**Locating the pressure at which Si7Ge3Sn4 (R3m) reaches a target density**

Search over pressure for Si7Ge3Sn4 (R3m). Goal: density 4.38 g/cm³ ± 0.02 g/cm³. Each run uses PBEsol in the unnamed plane-wave code. The available settings are limited to 0, 1.5, 3 and 4.5 GPa.

Starting at 4.5 GPa, the calculation gives 4.61 g/cm³. Pressure raises the density. With the value too high, the next run uses 3 GPa and gives 4.53 g/cm³. By a linear estimate the target lies at about 0.2 GPa. The next run is at the nearest available setting, 0 GPa: 4.34 g/cm³. Between 0 GPa and 3 GPa lies the target. At 1.5 GPa the value is 4.44 g/cm³. Result: no suitable setting. The target, 4.38 g/cm³, is bracketed by 0 GPa and 1.5 GPa, which are adjacent among the available settings. Neither is within tolerance. The nearest value, 4.34 g/cm³, comes from 0 GPa. Interpolating linearly gives about 0.6 GPa.

Runs, in order of execution:

| pressure (GPa) | density (g/cm³) |
|---|---|
| 4.5 | 4.61 |
| 3 | 4.53 |
| 0 | 4.34 |
| 1.5 | 4.44 |